## Looking through crystals that contain hafnium for the right density

My goal was to find, among 11 crystals that contain hafnium, one whose density comes to 12.655 g/cm³ within 0.200 g/cm³. I ran r2SCAN calculations in the unnamed plane-wave code for one candidate at a time.

The table below gives the mean atomic mass of each candidate, known before the search.

```
candidate   structure  mean atomic mass (u)
HfTi5W2C8        C2/m                  55.1
HfMo2N3            Cm                  68.7
Hf2Ag          I4/mmm                 155.0
SrHf2PbO6        P4mm                  74.8
ZrHf3Pb8           Cm                 190.4
BaNaHfBiO6      F-43m                  64.4
Hf3VCo4         Im-3m                 102.8
Zr2HfTiO8       P-4m2                  44.7
SrHfO3            R-3                  62.8
HfNi3        P6_3/mmc                  88.6
Hf3SnO8        P4/mmm                  65.2
```

For crystals that contain hafnium, previous results suggest that a higher mean atomic mass tends to mean a higher density, and I picked candidates accordingly. For SrHf2PbO6, my first calculation, I got 8.785 g/cm³. As the last result was too low, the search moved to a higher mean atomic mass and took ZrHf3Pb8 (190.4 u), giving 12.574 g/cm³. So this is the crystal I was looking for, and I stopped after two runs.